This search varies the biaxial strain in the (001) plane for InP (zinc blende). The target maximum zone-centre phonon frequency without LO shift is 289.6 cm⁻¹, within 0.9 cm⁻¹. Each run is a calculation with PBEsol in VASP 6.6.1. The available settings are -3, -1.5, 0, +1.5 and +3 %. No other setting can be run.

First run at -3 %. Result: 311.6 cm⁻¹.
The value from the first run is too high. That run used an extreme setting, so only one direction is left. We take -1.5 % next. The result is 303.5 cm⁻¹.
The last two runs define a straight line. It meets the target near +1.1 %. The closest setting is +1.5 %, which gives 291.4 cm⁻¹.
The step helped, but more is needed. At +3 %, the run gives 286.7 cm⁻¹.
No setting meets the tolerance. The neighbouring settings +1.5 % and +3 % give results on either side of 289.6 cm⁻¹. Neither is close enough. The closest is +1.5 %, with 291.4 cm⁻¹. A straight line between the two results reaches 289.6 cm⁻¹ at about +2.1 %.

All runs described above are given below, in order.

```
strain (%)	max. phonon at Γ, no LO shift (cm⁻¹)
-3	311.6
-1.5	303.5
1.5	291.4
3	286.7
```